For HfMn4Al8 (I4/mmm), the shear strain between [110] and [001] was sought at which the mean nearest-neighbour distance equals 2.5470 Å to within 0.0006 Å, using GPAW 26.7.0 with PBE. Of all conceivable settings, runs are possible only at 0, +0.75, +1.5 and +2.25 %.

Starting at 0 % gave 2.5549 Å. The first run was made at the extreme end of the available settings, and its result was too high. Only settings on one side therefore remain, and +0.75 % was taken next. It gave 2.5511 Å.

Joining the last two results by a straight line puts the target at roughly +1.56 %. At +1.5 %, the nearest available setting, the result was 2.5474 Å. This is within the tolerance of the target, and the search was ended after three runs.